# Formation energy as a selection criterion for crystals that contain aluminium

The aim is to identify which of 16 crystals that contain aluminium has a formation energy of -2.68 eV/atom, within 0.10 eV/atom. The formation energy is calculated for one candidate at a time, using PBEsol in ABINIT 10.8.3.

Values of the mean nearest-neighbour distance from earlier calculations are available for each candidate and are shown in the table below.

```
candidate    structure  mean nearest-neighbour distance (Å)
YAl2InO6           R32                               1.9433
Ta3AlC4           Cmmm                               2.1874
ScAlO3        P6_3/mmc                               1.9945
Al2GaInO6           Cm                               1.8500
AlNi              Pmmn                               2.4606
ZnAl2Te4           I-4                               2.6359
YAlN2             P3m1                               1.9784
Al2CdS4            I-4                               2.3009
Al3GaSb2As2         Pm                               2.5099
Hf3AlC           Pm-3m                               2.3950
AlPO4           P3_221                               1.5671
ScAl2GaN4          R3m                               2.0827
AlGa3As2P2         R3m                               2.3899
YAlInN3           C2/m                               2.2006
ScAlN2           P-6m2                               2.0302
AlB3As2P2          R3m                               2.0657
```

Previous calculations on crystals that contain aluminium show a tendency for the formation energy to be higher when the mean nearest-neighbour distance is larger. This tendency informs the choice of the next candidate. The first calculation is carried out for AlGa3As2P2 and yields a formation energy of -0.38 eV/atom. This is too high, so a crystal with a smaller mean nearest-neighbour distance is chosen next: Al2GaInO6, with a mean nearest-neighbour distance of 1.8500 Å. It gives -2.33 eV/atom. As the result is too high, a candidate with a smaller mean nearest-neighbour distance is taken next. For AlPO4 (1.5671 Å), the calculation gives -2.70 eV/atom. The calculation for AlPO4 yields -2.70 eV/atom, which is within the tolerance. This concludes the search after three runs.